**Target volume per atom within a set of crystals that contain lead**

Using r2SCAN in VASP, we calculate the volume per atom of 10 crystals that contain lead one by one until one reaches 17.063 Å³ within 0.600 Å³. Each candidate's mean atomic mass is known beforehand:

| candidate | mean atomic mass (u) |
|---|---|
| GePb2O6 (C222) | 65 |
| CdPbTe2 (P3m1) | 144 |
| Rh3Pb2Se2 (R-3m) | 126 |
| WPbO4 (P2_13) | 76 |
| ZrNbSnPbO6 (Imm2) | 61 |
| Ca2PbO4 (I4/mmm) | 50 |
| SiGePb4 (P4/mmm) | 155 |
| SrTi2PbO6 (Fm-3m) | 49 |
| InPbS2 (P4/mmm) | 97 |
| HgPb2Se3 (P-3m1) | 142 |

For crystals that contain lead, earlier results link a higher mean atomic mass mostly to a larger volume per atom. The next candidate is chosen accordingly.

Run 1, HgPb2Se3: 27.300 Å³.

Above target. The next candidate, InPbS2, has a lower mean atomic mass of 97 u and gives 24.727 Å³.

Too high. We move to a lower mean atomic mass and take ZrNbSnPbO6 (61 u), which gives 14.141 Å³.

The last two results, joined by a straight line, point to a mean atomic mass near 71 u. Among those left, WPbO4 at 76 u is closest, and it gives 16.757 Å³.

This is the crystal that was looked for, and the search ends.